Sought: a crystal among 12 sheets that contain tin whose electron affinity is 5.3 eV, within 0.1 eV. The electron affinity is obtained with r2SCAN+rVV10 in the unnamed code, for one candidate at a time. For each candidate, the band gap had already been calculated. These values are collected in the table below.

```
candidate           form  band gap (eV)
ZnSn2O3     single layer           2.39
Pt2Sn3S10       2 layers           1.74
ZrTiSnS6    single layer           1.06
Hf3SnSe2S6  single layer           0.31
Zr3SnS8         3 layers           0.29
Sn3Se3S         2 layers           0.31
GeSnI2Br2       3 layers           1.85
ZrSnS4          2 layers           0.56
SnTe        single layer           0.94
HfSn3S8         3 layers           1.16
ZrTiSnSe6   single layer           0.50
SnS         single layer           1.89
```

A trend known from earlier results for sheets that contain tin was used: a larger band gap mostly goes with a smaller electron affinity.

1. First, SnTe is calculated, giving an electron affinity of 3.3 eV.
2. A crystal with a smaller band gap is required, as the last value is too low. Zr3SnS8, whose band gap is 0.29 eV, yields 6.6 eV.
3. A straight line through the last two results puts the target at a band gap of about 0.55 eV. Of the remaining candidates, ZrSnS4 comes closest with 0.56 eV, and it gives 6.4 eV.

Outcome of the search: no match found. The interval from 0.56 eV to 0.94 eV in band gap was pointed to by the data and by the selection rule, and no untried candidate is located there. The closest value, 6.4 eV, belongs to ZrSnS4.